The question is which of 8 films that contain silicon has an ionisation energy within 0.1 eV of 8.7 eV. optB86b-vdW calculations in VASP are done for one candidate at a time. Structural relaxation had been carried out beforehand with PBE. From earlier calculations, the band gap of each candidate is known. The values are given in the following table.

| candidate | crystal structure | film | band gap (eV) |
|---|---|---|---|
| SiO2(100) | P4_12_12 | 5.1 Å | 5.55 |
| TiSiO4(100) | Pmn2_1 | 8.5 Å | 2.13 |
| SiGe2Sn(11-20) | R3m | 8.4 Å, H-capped | 0.91 |
| SiGe(110) | zinc blende | 21.8 Å, H-capped | 0.82 |
| Si2Ge(100) | C2/m | 11.8 Å, H-capped | 1.00 |
| Si4H(111) | – | 13 Å, H-capped, H at the surface | 1.02 |
| SiGeO4(100) | P2_1 | 13.2 Å | 1.07 |
| Si4F(111) | – | 13 Å, H-capped, F at the surface | 0.87 |

The choice was guided by earlier results for films that contain silicon, in which a larger band gap mostly comes with a higher ionisation energy. Starting with SiGe2Sn(11-20), the calculated ionisation energy is 4.7 eV. The result is too low, so a crystal with a larger band gap is chosen next: SiO2(100), with 5.55 eV. It gives 8.7 eV. Since the result agrees with 8.7 eV, this crystal is the one that was looked for.